The question for this entry: at which pressure does the maximum atomic spin moment of CrNiAs2Se6 (C2) reach 2.34 μB, within 0.02 μB? We answer it with PBE calculations in SIESTA 5.4.2. The atomic positions and cell shapes used here were obtained earlier with rev-vdW-DF2. Only 0, 2, 4 and 8 GPa are available as settings for a run.

We start at 0 GPa and get 2.46 μB. Because the first run already used an extreme setting and its value was too high, the search can only move in one direction. We tried 4 GPa next, which gives 2.37 μB. We moved in the right direction, just not far enough. The next run is at 8 GPa, further on, and gives 2.29 μB. The search ends without a match. The target of 2.34 μB lies between the results for 4 GPa and 8 GPa, which are neighbouring settings, but neither result is within the tolerance. The closer one is 4 GPa, with 2.37 μB. A straight line between the two results reaches the target at about 5.5 GPa.